The question was which of 10 point defects in crystals that contain scandium had a defect formation energy of 1.39 eV, within 0.30 eV. The defect formation energy was calculated with PBE in VASP, one candidate at a time. The table below lists the outward shift of the neighbours of the candidates, taken from earlier calculations.

<table>
<tr><th>candidate</th><th>crystal structure</th><th>defect</th><th>mean outward shift of neighbours (Å)</th></tr>
<tr><td>ScAgS2</td><td>R3m</td><td>Sc vacancy, cell of 27 atoms</td><td>0.1</td></tr>
<tr><td>Sc2InN3</td><td>P-3m1</td><td>N vacancy (site 4 of 4), cell of 35 atoms</td><td>0.0</td></tr>
<tr><td>Sc2GaInO6</td><td>P-3m1</td><td>O vacancy (next to 3 Ga and 1 Sc), cell of 29 atoms</td><td>0.3</td></tr>
<tr><td>ScGaN2</td><td>Cm</td><td>Sc-on-Ga antisite, +1% biaxial strain in the (11-20) plane, cell of 32 atoms</td><td>0.1</td></tr>
<tr><td>ScAlN2</td><td>R3m</td><td>Al vacancy, cell of 27 atoms</td><td>0.4</td></tr>
<tr><td>ScRu2</td><td>P6_3/mmc</td><td>Ru vacancy (site 1 of 2), cell of 35 atoms</td><td>-0.1</td></tr>
<tr><td>Sc3InN4</td><td>I4/mmm</td><td>Sc vacancy (site 1 of 2), cell of 31 atoms</td><td>0.1</td></tr>
<tr><td>ScAlGaN3</td><td>P3m1</td><td>Ga-on-Sc antisite, cell of 24 atoms</td><td>0.0</td></tr>
<tr><td>LaScNb2O8</td><td>I-4</td><td>Nb vacancy (site 1 of 2), cell of 23 atoms</td><td>0.5</td></tr>
<tr><td>Sc4AlIn2N7</td><td>R3m</td><td>In-on-Sc antisite (site 2 of 4), cell of 42 atoms</td><td>0.1</td></tr>
</table>

The selection was guided by earlier results for point defects in crystals that contain scandium, in which the defect formation energy was mostly higher where the outward shift of the neighbours was larger.

1. Starting with the Sc vacancy in Sc3InN4, the calculation gave 8.69 eV.
2. As the value was above the target, the Ru vacancy in ScRu2 was calculated next, having a smaller outward shift of the neighbours, -0.1 Å. It gave 1.58 eV.

The crystal examined last was accordingly the one being looked for.